### A search of crystals of space group C2/m for a specified Debye temperature

Using PET-OMat-S in UPET 0.3.1, the Debye temperature is calculated for one candidate after another, in order to find which of 10 crystals of space group C2/m reaches 566.9 K within 10.0 K. For each candidate, the mean nearest-neighbour distance has already been calculated. The values are as follows.

| candidate | mean nearest-neighbour distance (Å) |
|---|---|
| CaZrC4 | 1.66 |
| Ge4Sn3Se7 | 2.82 |
| Sc5Al2N7 | 2.16 |
| Al2PtRh | 2.60 |
| HfNb3N4 | 2.22 |
| Si4Sn | 2.40 |
| Zr2Hf3C5 | 2.33 |
| HfTiMo2Si4 | 2.54 |
| Sr4MnPdO6 | 2.20 |
| Co2RhRu | 2.57 |

Among crystals of space group C2/m, the Debye temperature has in earlier results mostly fallen as the mean nearest-neighbour distance rises, and the search is guided accordingly.

1. Starting with Sc5Al2N7, the calculated Debye temperature is 878.5 K.
2. The value is too high. Taking Ge4Sn3Se7 next, whose mean nearest-neighbour distance is 2.82 Å and thus larger, gives 253.6 K.
3. The last two results suggest, by a linear estimate, a mean nearest-neighbour distance of about 2.49 Å. HfTiMo2Si4 is closest among those left, at 2.54 Å. It yields 414.8 K.
4. A straight line through the last two results puts the target at a mean nearest-neighbour distance of about 2.28 Å. Of the crystals left, Zr2Hf3C5 comes nearest, with 2.33 Å. It gives 563.9 K.

The result matches the target of 566.9 K within the tolerance, so this crystal is the one looked for, found after four runs.